Finding a crystal with a chosen formation energy among crystals of space group P2_1

Among 14 crystals of space group P2_1, we want the one that reaches a formation energy of −0.54 eV/atom, within 0.10 eV/atom. We compute the formation energy with PBEsol in VASP 6.6.1, one crystal after another.

Earlier calculations already give the volume per atom of each candidate, so we list them here.

\begin{tabular}{lr}
\hline
candidate & volume per atom (Å³) \\
\hline
CoIrGe2 & 13.42 \\
CaLiSnHO4 & 12.34 \\
HfVO4 & 9.82 \\
Ge4SnPb & 27.32 \\
GaRu2P & 13.46 \\
HfNbO4 & 10.61 \\
In4Se3S & 24.98 \\
CaLiGeHO4 & 11.32 \\
TiGeO4 & 18.64 \\
Cr2AlAs & 13.03 \\
Li2H2SO5 & 10.23 \\
GaAsP2Se6 & 23.74 \\
Zn3MoN4 & 12.25 \\
CaLiSiHO4 & 10.67 \\
\hline
\end{tabular}

We lean on a trend from earlier results. In crystals of space group P2_1, the ones with a larger volume per atom mostly show a higher formation energy, and that tells us where to look.

1. Our first calculation, for Ge4SnPb, gives a formation energy of 0.13 eV/atom.
2. Too high. We move to a smaller volume per atom and take GaAsP2Se6, whose volume per atom is 23.74 Å³. It gives −0.07 eV/atom.
3. If we draw a straight line through the last two points, the target sits near a volume per atom of 15.33 Å³. The closest remaining candidate is GaRu2P, at 13.46 Å³, and it gives −0.46 eV/atom.

Here we find it: this is the crystal we are after.